The aim was to identify, among 9 crystals of four elements, a crystal whose elastic constant C11 equals 57.0 GPa to within 10.0 GPa. Calculations at the MACE-MPA-0+D3(BJ) level were run with MACE for one candidate at a time.

For each candidate, the formation energy was determined in earlier calculations. These values are listed in the following table.

```
candidate    structure  formation energy (eV/atom)
Na2InAgO2         I4mm                       −0.94
Y2AlGaO6           R-3                       −3.22
AlInCu2O4        P-3m1                       −1.65
Ba2LaSbO6        Fm-3m                       −2.87
Y2GaInS6         P-6m2                       −1.37
Li4Ga3InSe8        R3m                       −0.83
HfAl2SnO6       P4/mmm                       −2.70
La2TiPbO6          R-3                       −3.02
NaLaTi2O6       P4/mmm                       −3.26
```

In earlier results for crystals of four elements, candidates with a higher formation energy mostly showed a lower elastic constant C11. The search is directed accordingly.

1. The search was started with Ba2LaSbO6. Its elastic constant C11 was found to be 240.1 GPa.
2. Since the last result was too high, a candidate with a higher formation energy was taken. For Y2GaInS6 (−1.37 eV/atom), 90.2 GPa was obtained.
3. A linear estimate from the last two results indicated a formation energy of about −1.04 eV/atom. The nearest remaining candidate, Na2InAgO2 (−0.94 eV/atom), yielded 82.6 GPa.
4. The value exceeds the target. Accordingly, Li4Ga3InSe8, whose formation energy is higher at −0.83 eV/atom, was calculated next and yielded 61.6 GPa.

The target of 57.0 GPa is thus met within the tolerance, and the search is concluded after four runs.